### Using biaxial strain in the (001) plane to adjust the band gap of ZnSe (zinc blende)

The question is this. At which biaxial strain in the (001) plane does the band gap of ZnSe (zinc blende) reach 0.81 eV, within 0.01 eV? We answer it with calculations using LDA (VWN) in FLEUR. These results rest on structures relaxed with PBEsol, which is another method than the one used here. Only a fixed set of settings can be run: 0, +1.2, +2.4 and +3.6 %.

At 0 %, the starting point, the value comes out as 1.10 eV. The first setting tried was the outermost one available. The value it produced was too high. Only one direction is left open. The next run uses +2.4 % and returns 0.90 eV. Drawing a straight line through the last two results, we expect the target near +3.5 %. We run at +3.6 %, the closest setting available, and obtain 0.81 eV. The result lies within the tolerance, so no further runs are needed.

The following table sums up the runs. They are listed in the same order as they were performed.

```
strain (%)  band gap (eV)
0                    1.10
2.4                  0.90
3.6                  0.81
```